The strain along [001] under uniaxial stress at which SnSeS (P2/m) reaches a target minimum direct gap

To find the strain along [001] under uniaxial stress for which the minimum direct gap of SnSeS (P2/m) is 1.36 eV (within 0.01 eV), I ran a series of r2SCAN+D3(BJ)-ATM calculations in the unnamed code. Only 0, +1, +2 and +3 % can be used as settings.

A first run at 0 % results in 1.33 eV. The value from the first run, taken at an end of the range, was too low. The settings left to try all lie on the same side of it. Of these, +2 % is next, with a result of 1.41 eV. A straight line through the last two runs reaches the target at about +0.8 %. The nearest available setting is +1 %, which gives 1.36 eV. This falls within the tolerance, which ends the search after three runs.

The table below lists all runs described above, in the order in which I carried them out.

| strain (%) | minimum direct gap (eV) |
|---|---|
| 0 | 1.33 |
| 2 | 1.41 |
| 1 | 1.36 |